# Determination of the biaxial strain in the (0001) plane at which NaCNO (R3m) attains a prescribed in-plane stress

The biaxial strain in the (0001) plane at which the in-plane stress of NaCNO (R3m) reaches 0.638 GPa, within 0.070 GPa, is determined from calculations with r2SCAN in GPAW. Runs can be carried out at -1.5, -0.75, +0.75 and +1.5 % and at no other settings.

A first run at −1.5 % gives −0.725 GPa. The last value was found to be too low. This points to the side of −0.75 %, because more stretching needs more tensile stress, and a value of −0.351 GPa was obtained with that setting. The last two runs define a straight line that meets the target near +1.23 %. The closest setting that can be used is +1.5 %, which gives 0.636 GPa. The target value, 0.638 GPa, is thus reached within the tolerance, and the search was stopped.